## Screening crystals that contain tungsten for a target minimum direct gap

For 13 crystals that contain tungsten, the minimum direct gap is calculated with rev-vdW-DF2 in VASP, candidate by candidate, until one reaches 1.40 eV within 0.05 eV. The table below collects the mean nearest-neighbour distance of all candidates, as obtained in earlier calculations.

```
candidate,structure,mean nearest-neighbour distance (Å)
W2Se3S,P-6m2,2.51
WTeS,P6_3mc,2.53
WMo3Te7Se,P3m1,2.70
WMoO6,P2_1/m,1.79
WMoO6,Amm2,1.81
WMo3O8,Pmm2,2.04
W2Mo2Te5S3,Pm,2.60
WMoO4,P-6m2,2.04
WTeSe,P-6m2,2.64
WMoTeS3,Pm,2.46
WSiAs2O8,Pm,1.74
WTeSe,R3m,2.62
W3MoSe8,P-6m2,2.54
```

Among crystals that contain tungsten, a larger mean nearest-neighbour distance mostly goes with a smaller minimum direct gap, according to earlier results. This guides the choice of candidates.

The search starts with WTeSe (P-6m2), which gives 0.65 eV. To raise the result, the search moves to a smaller mean nearest-neighbour distance, choosing WMo3O8 (2.04 Å). Its result is 1.37 eV. This crystal meets the target of 1.40 eV, found after two runs.